Which of 11 crystals of space group R3m has a maximum zone-centre phonon frequency without LO shift of 652.6 cm⁻¹, within 20.0 cm⁻¹? Maximum zone-centre phonon frequency without LO shift is calculated for one candidate at a time with PET-OMat-S in UPET.

Table: mean nearest-neighbour distance per candidate, from earlier calculations.

```
candidate    mean nearest-neighbour distance (Å)
ZnBe3Se2S2                                  2.18
WMoGe                                       2.68
Fe3Ni3Pt                                    2.50
Al2In2SbAs3                                 2.57
Ga4Sb2PN                                    2.35
NiCu4AgSn2                                  2.61
Al2NiCu4                                    2.53
Al2Au2C3                                    2.02
YSc2In2N5                                   2.31
AlBSbN                                      1.85
Zn2NiAuGe2                                  2.45
```

In earlier results for crystals of space group R3m, mean nearest-neighbour distance and maximum zone-centre phonon frequency without LO shift mostly move in opposite directions: a larger mean nearest-neighbour distance means a lower maximum zone-centre phonon frequency without LO shift. This informs which candidate is tried.

AlBSbN is calculated first. Result: 804.4 cm⁻¹.

Too high. Next candidate with a larger mean nearest-neighbour distance: Al2Au2C3 (2.02 Å), result 646.3 cm⁻¹.

This crystal is the one that was looked for.